Candidates from crystals that contain germanium with a target mean nearest-neighbour distance

Candidates: 12 crystals that contain germanium. Target: a mean nearest-neighbour distance of 2.463 Å, within 0.030 Å. Method vdW-DF-cx, code SIESTA, one candidate per run.

The mean atomic mass of each candidate is already known and is listed below.

| candidate | structure | mean atomic mass (u) |
|---|---|---|
| GeSe2 | CdI2 type | 76.9 |
| AlCu6Ge | Pmm2 | 60.1 |
| Si4GeC3 | P3m1 | 27.6 |
| SiGe2 | I-4m2 | 57.8 |
| ZnGeO3 | Amm2 | 37.2 |
| MgCdGeSnO6 | R3 | 42.4 |
| GeSnO2 | Cm | 55.8 |
| In2Ge | antifluorite | 100.8 |
| Ni2PtSi2Ge | Pm | 73.5 |
| Si2Ge2Se7S | Cm | 65.5 |
| ZrTiGe2 | P-6m2 | 71.1 |
| ZnGeO2 | Cmc2_1 | 42.5 |

In earlier results for crystals that contain germanium, the mean nearest-neighbour distance is mostly larger when the mean atomic mass is higher. This is used to choose the next candidate.

1. The first candidate is AlCu6Ge, with a calculated mean nearest-neighbour distance of 2.575 Å.
2. Since the value is above the target, a candidate with a lower mean atomic mass follows: GeSnO2, at 55.8 u. Result: 2.041 Å.
3. To bring the value up, SiGe2 is taken next, with a higher mean atomic mass of 57.8 u. It gives 2.440 Å.

This is the crystal sought, and the search ends.